### Selecting the biaxial strain in the (0001) plane for a given mean nearest-neighbour distance in La2TiFeO6 (R-3)

Calculations with PBEsol in VASP are used to find the biaxial strain in the (0001) plane at which the mean nearest-neighbour distance of La2TiFeO6 (R-3) matches 2.037 Å, with a tolerance of 0.002 Å. Runs were possible at -2, -1, 0, +1 and +2 % only, and the discussion below is confined to these settings.

The first calculation, at -1 %, gives 2.044 Å. At -2 %, the calculation gives 2.036 Å. This setting was selected because the preceding value was too high and because stretching a crystal usually moves its atoms apart. The result agrees with the target of 2.037 Å to within the tolerance, so no further runs are required. Interpolation between the calculated points indicates that exactly 2.037 Å would correspond to a setting of about -1.88 %.